Question: at which pressure does the band gap of BAs (zinc blende) reach 1.68 eV, within 0.01 eV? Calculations with GLLB-SC in GPAW 26.7.0 are used to find out. The crystal structures were relaxed beforehand with PBEsol. Calculations are limited to 0, 2.5, 5, 7.5 and 10 GPa.

The first setting tried is 2.5 GPa, which gives 1.70 eV. With the value above target, the next run goes to 5 GPa to see the trend. It gives 1.68 eV. This meets the target of 1.68 eV. Search ends.